# Finding the biaxial strain in the (10-10) plane that gives HfSiO4 (P-6m2) a wanted density

Here we search for the biaxial strain in the (10-10) plane that gives HfSiO4 (P-6m2) a density of 3.165 g/cm³, within 0.004 g/cm³, using SevenNet-0 in SevenNet. Only the settings -2, -1, 0, +1 and +2 % are available for runs.

The search begins at 0 %, which gives 3.206 g/cm³.
The value is too high. Since stretching a crystal usually lowers its density, the next setting to try is +2 %, which gives 3.167 g/cm³.
The result is within the tolerance, so no more runs are needed. The search took two runs.